The aim is to find the biaxial strain in the (110) plane at which K2HgO2 (I4/mmm) has a volume per atom of 20.27 Å³ (within 0.04 Å³), using PBEsol calculations carried out with Quantum ESPRESSO 7.5. Only the settings -3, -2, -1 and 0 % were accessible in the calculations.

The first run, at -3 %, gives 19.98 Å³.

Because stretching a crystal usually gives it more volume, a result that is too low points to -2 % as the next setting. That run gives 20.27 Å³. The result meets the target of 20.27 Å³ within the tolerance, which ends the search.